This section searches for the share of Cl replaced by Br that gives In4N3Cl3 (Cm) a volume per atom of 22.2 Å³, with a tolerance of 0.1 Å³. All runs use PBEsol, as implemented in VASP 6.6.1. Calculations are available only at 0, 33.3, 66.7 and 100 %.

A first calculation at 0 % gives 20.6 Å³. The first run sat at the limit of the available settings and fell short of the target. The next run, with 33.3 %, gives 21.3 Å³. The last two runs, joined by a straight line, point to about 76 %. At 66.7 %, the nearest available setting, the result is 21.7 Å³. Moving further in the same direction, to 100 %, gives 22.2 Å³. The result lies within the tolerance, so the search stops here.